### Finding the biaxial strain in the (001) plane that gives RuO4 (C2/c) the wanted density

This page tracks a search: what biaxial strain in the (001) plane brings the density of RuO4 (C2/c) to 3.747 g/cm³, to within 0.009 g/cm³? The calculations use r2SCAN+rVV10 in VASP. Only -1, 0, +1 and +2 % are available as settings for the runs.

At 0 %, the first calculation yields 3.866 g/cm³. So far the result is too high. We know that stretching a crystal usually lowers its density, so the next run uses +1 % and gives 3.808 g/cm³. A straight line through the last two points meets the target at roughly +2.1 %. At +2 %, the nearest setting, we get 3.752 g/cm³. This meets the target of 3.747 g/cm³ within the tolerance, which ends the search after three runs.